**Picking a crystal by substitution energy from among phosphorus-doped crystals**

Let's find a crystal among 10 phosphorus-doped crystals whose substitution energy is 1.47 eV, within 0.30 eV. We run the unnamed code with PBEsol on one candidate at a time.

Earlier calculations give us the change in volume per atom of every candidate, as listed here:

\begin{tabular}{lrrr}
\hline
candidate & crystal structure & defect & change in volume (\%) \\
\hline
ZnGeO3 & Pnma & P-doped, cell of 40 atoms & 4.322 \\
IrO2 & P4\_2/mnm & P-doped, cell of 24 atoms & -3.283 \\
Ta2NbC3 & Immm & P-doped, cell of 30 atoms & 2.995 \\
LaAsO4 & I4\_1/a & P-doped, cell of 60 atoms & -0.650 \\
Sn2TeS3 & R-3m & P-doped, cell of 24 atoms & 0.928 \\
Ga5SbAs4 & Cm & P-doped, cell of 30 atoms & -0.817 \\
Ba2LaNbO6 & C2/m & P-doped, cell of 40 atoms & 3.201 \\
Sc3InO & Pm-3m & P-doped, cell of 35 atoms & 4.149 \\
Zn6Se5S & P3m1 & P-doped, cell of 48 atoms & 0.004 \\
Cu2GeS3 & Imm2 & P-doped, cell of 30 atoms & 0.062 \\
\hline
\end{tabular}

Among phosphorus-doped crystals, earlier results show that a larger change in volume per atom mostly comes with a higher substitution energy. This guides which candidate we try next.

1. Our first choice is P-doped Cu2GeS3, and we get 0.97 eV.
2. This is below the target. The next crystal is P-doped Sn2TeS3, whose change in volume per atom of 0.928 % is larger. It gives 1.53 eV.

This result is close enough to 1.47 eV, which makes it the crystal we were after.